# The volume per atom of crystals of space group R3m and the search for a specified value

The task is to identify which of 12 crystals of space group R3m has a volume per atom of 11.400 Å³, within 0.900 Å³. The volume per atom is calculated with PBEsol in the unnamed code, one candidate at a time. Known values of the mean atomic mass are listed for each candidate in the table below.

| candidate | mean atomic mass (u) |
|---|---|
| HgCdTe2 | 142.05 |
| Mg4TeSe3 | 57.72 |
| PrYO2F2 | 49.97 |
| AuCSN | 63.76 |
| Ga7As5P2 | 66.04 |
| Ti2SiN | 34.46 |
| Si4Sn | 46.21 |
| Ga3Sb2N5 | 52.27 |
| Ga7SbAs6 | 75.67 |
| MgCdTe2 | 97.98 |
| MgAu2Sn2Pb | 143.81 |
| TiMoN2 | 42.96 |

For crystals of space group R3m, earlier results indicate that the volume per atom is mostly larger where the mean atomic mass is higher. This trend is used to choose the next candidate.

Ga7As5P2 is calculated first. Its volume per atom is 21.903 Å³. Since the result is too high, the search moves to a lower mean atomic mass. The candidate Ti2SiN, whose mean atomic mass is 34.46 u, gives 12.023 Å³. Accordingly, this is the crystal sought, and the search is concluded.